We're looking among 11 crystals of space group Immm for one with a minimum direct gap of 1.714 eV, give or take 0.040 eV. Each candidate is calculated with PBEsol in GPAW 26.7.0, one after the other. Before these calculations, the crystal structures had already been relaxed with PBE. For each candidate the mean atomic mass is already available, as listed below.

```
candidate  mean atomic mass (u)
Si3SnO8                    27.6
Hf2GeO6                    58.4
TiSi2SnO8                  29.2
HfGe3O8                    43.7
Hf2SnO6                    63.5
Hf2TiO6                    55.6
TiGe3O8                    32.8
Ag3BrCl2                   79.1
Zr2TiO6                    36.3
Si2GeSnO8                  31.3
Zr3GeO8                    39.5
```

For crystals of space group Immm, the mean atomic mass and the minimum direct gap have mostly moved in opposite directions in earlier results: a higher mean atomic mass, a smaller minimum direct gap. That tells us where to look next.

So we try Si3SnO8 first, and the minimum direct gap is 3.224 eV. We're over the target, so the next candidate should have a higher mean atomic mass. Ag3BrCl2 has 79.1 u, and it comes out at 1.078 eV. Fitting a straight line through the last two results gives a mean atomic mass near 63.8 u. We pick Hf2SnO6, at 63.5 u, the nearest one left, and get 1.868 eV. So where does that leave us? Going by the results so far and the rule we used to steer the search, the crystal we want should have a mean atomic mass somewhere between 63.5 u and 79.1 u. None of the candidates we haven't tried yet falls in that window. The closest we got was Hf2SnO6, at 1.868 eV, so after three runs this is where the search ends without a match.